Tuning the strain normal to the plane of MgZn5O6 (C222) by biaxial strain in the (010) plane

To find the biaxial strain in the (010) plane at which the strain normal to the plane of MgZn5O6 (C222) comes to 2.28 % within 0.20 %, we ran PET-OMAD-S calculations in UPET. Only the settings -1.6, -0.8, +0.8 and +1.6 % were available for the runs.

The first run, at +1.6 %, gave −2.47 %. Because a crystal that is stretched in a plane usually gets thinner across it and the last result was too low, the next setting followed directly: −0.8 %. Its run gave 1.21 %. A straight line through the last two runs reached the target at about −1.50 %. The nearest available setting was −1.6 %, which gave 2.37 %. With that, the target was met and the search was closed.